At which share of Al replaced by Ga does the lattice parameter a of AlAgO2 (R-3m) reach 2.948 Å, within 0.005 Å? We answer this with PBEsol calculations in the unnamed code. We can run calculations only at 0, 33.3, 66.7 and 100 %.

At 100 %, the first calculation yields 2.985 Å. An extreme setting gives the first value, and that value is too high. The search therefore continues on the one remaining side with 66.7 %, which returns 2.951 Å. This lies within the tolerance of the target, so the search ends here.